Biaxial strain in the (0001) plane and the mean nearest-neighbour distance of Ge2PbSe3 (P-3m1)

The task is to find the biaxial strain in the (0001) plane that brings the mean nearest-neighbour distance of Ge2PbSe3 (P-3m1) to 2.8770 Å. A deviation of up to 0.0020 Å is accepted. We use PBE in GPAW 26.7.0. Only the settings -0.8, 0, +0.8 and +1.6 % are available for runs.

We start at 0 %. The result is 2.8856 Å. The current result is too high. Because stretching a crystal usually moves its atoms apart, the search turned to -0.8 %, which gave 2.8757 Å. This meets the target of 2.8770 Å within the tolerance. The search ends after two runs.